The task is to find, among 11 crystals that contain gallium, one whose Debye temperature equals 184.65 K to within 10.00 K. Candidates are calculated one after another with PBEsol, using VASP 6.6.1.

The following table gives the volume per atom for every candidate, taken from earlier calculations.

<table>
<tr><th>candidate</th><th>volume per atom (Å³)</th></tr>
<tr><td>Ga4SbAsP2 (P-42m)</td><td>22.7</td></tr>
<tr><td>GaBiSeO6 (P312)</td><td>12.1</td></tr>
<tr><td>ScGaB2N4 (P-42m)</td><td>8.9</td></tr>
<tr><td>MnCr3AlGa (P4mm)</td><td>11.9</td></tr>
<tr><td>Al2GaSbP2 (Cm)</td><td>22.9</td></tr>
<tr><td>ScGaIn4N6 (C2/m)</td><td>11.9</td></tr>
<tr><td>Al2Ga2InAs5 (Imm2)</td><td>23.8</td></tr>
<tr><td>GaInCu2O4 (P-3m1)</td><td>12.3</td></tr>
<tr><td>SrGa2Ir3 (P6/mmm)</td><td>17.5</td></tr>
<tr><td>Al2GaAs2P (I-4m2)</td><td>22.0</td></tr>
<tr><td>ZnGaInTe4 (I-4)</td><td>31.1</td></tr>
</table>

In crystals that contain gallium, as earlier calculations show, a larger volume per atom mostly coincides with a lower Debye temperature. The search takes this tendency as its guide.

1. Calculated first, GaBiSeO6 has a Debye temperature of 453.52 K.
2. Too high, then. Moving to a larger volume per atom leads to Al2GaSbP2 (22.9 Å³), for which the calculation returns 383.76 K.
3. With the value above the target, ZnGaInTe4 is chosen for its larger volume per atom of 31.1 Å³. Its result is 188.76 K.

The result identifies this crystal as the one sought, which concludes the search.